I search for the pressure that gives LaScAl2O6 (P4/mmm) a mean nearest-neighbour distance of 1.983 Å (tolerance 0.003 Å), calculating with PBE in VASP. Runs are possible at 0, 5, 10 and 20 GPa only, so I have to work with those points.

I start at 0 GPa, which gives 2.001 Å.

The last result is too high, and pressure usually brings the atoms closer together. I therefore chose 5 GPa as the next setting. Result: 1.985 Å. Close enough to 1.983 Å. I stop the search after two runs.